The aim is to find the biaxial strain in the (001) plane at which Nb3Pt (Pm-3n) has a density of 11.68 g/cm³ within 0.02 g/cm³, using PBEsol calculations in GPAW 26.7.0. Runs are available only at -1, 0, +1 and +2 %.

At +1 %, the starting point, the result is 11.52 g/cm³. The current value is too low, and stretching a crystal usually lowers its density. This points to 0 % as the next setting. It gives 11.68 g/cm³. The search is complete after two runs, since this value is within the tolerance.